This search looks for a crystal with an effective electron mass of 1.00 mₑ, within 0.03 mₑ, among 11 crystals that contain calcium. Each candidate is calculated separately with PBE as implemented in SIESTA.

For each candidate, the minimum direct gap from earlier calculations is given in the following table.

| candidate | structure | minimum direct gap (eV) |
|---|---|---|
| BaCaSeO | P4/mmm | 1.70 |
| CaBr2 | rutile | 4.42 |
| Ca2SbF | R-3m | 0.92 |
| CaMgC4 | Cm | 2.98 |
| BaCaTi2O6 | Amm2 | 2.58 |
| SrCaTeS | R3m | 2.48 |
| CaRh2O4 | spinel | 1.37 |
| CaS | rock salt | 3.21 |
| CaCl2 | Pnnm | 5.45 |
| CaZr2PbO6 | P4mm | 3.41 |
| CaZnW2O8 | P2 | 3.20 |

Among crystals that contain calcium, a larger minimum direct gap has in earlier results mostly gone with a larger effective electron mass, and the choice is made accordingly. For the first candidate, Ca2SbF, the effective electron mass comes out as 0.33 mₑ. This is below the target, so a crystal with a larger minimum direct gap is taken next: SrCaTeS, with a minimum direct gap of 2.48 eV. It gives 0.39 mₑ. Since the value falls short of the target, the search moves to a larger minimum direct gap and takes CaZr2PbO6 (3.41 eV). Its result is 0.50 mₑ. As the result lies below the target, CaBr2 is chosen next for its larger minimum direct gap of 4.42 eV. It yields 0.85 mₑ. The result is too low. The next candidate therefore has a larger minimum direct gap: CaCl2, at 5.45 eV, which gives 1.02 mₑ. The value is within the tolerance of the target, so this is the crystal that was looked for, and five runs were needed.